We are looking for a density of 7.504 g/cm³, within 0.300 g/cm³, among 14 crystals of three elements. The density is calculated for one crystal at a time, with LDA in SIESTA 5.4.2. We already know the mean atomic mass of every candidate, as listed below.

```
candidate     structure  mean atomic mass (u)
Ta5SiC6            P31m                 83.74
Ga2InAs3           Imm2                 79.84
Ca4Cl5F3          P-43m                 32.88
NiCu2Ag           P-3m1                 73.41
LiInS2             P3m1                 46.47
PtWSe4           Pmn2_1                115.80
ScInN2             P3m1                 46.95
Hf2Se3S              Cm                104.33
BaSrF4           P4/nmm                 50.16
VFeSb      half-Heusler                 76.18
TiPdSi2          P2_1/m                 52.61
ZrNb3Si4             Pm                 60.29
HgCdTe2          Pmc2_1                142.05
WMoN2             P-3m1                 76.95
```

To choose the next candidate, we use a trend from earlier results for crystals of three elements: where the mean atomic mass is higher, the density is mostly higher too.

Our first calculation is for Ca4Cl5F3, and it gives a density of 2.794 g/cm³. This is too low, so a crystal with a higher mean atomic mass is chosen next: Ga2InAs3, with a mean atomic mass of 79.84 u. It gives 5.488 g/cm³. The last two results define a straight line that meets the target at a mean atomic mass of around 114.98 u. The nearest remaining crystal is PtWSe4 (115.80 u), which gives 9.487 g/cm³. A straight line through the last two results puts the target at a mean atomic mass of about 97.97 u. Of the remaining candidates, Hf2Se3S comes nearest (104.33 u), and it gives 7.632 g/cm³. So this crystal is the one we were looking for.